Task: find the biaxial strain in the (001) plane that gave Zn3P2 (P4_2/nmc) a density of 4.82 g/cm³, to within 0.01 g/cm³. The calculations were done with PET-OMAD-S in UPET 0.3.1. Runs could be carried out only at -1.6, -0.8, 0, +0.8 and +1.6 %, so the search was restricted to these settings.

The first run, at 0 %, gave 4.79 g/cm³. Given a value that was too low, and given that stretching a crystal usually lowers its density, the search moved to -0.8 %. The calculation returned 4.82 g/cm³. With the result inside the tolerance around the target of 4.82 g/cm³, the search finished after two runs.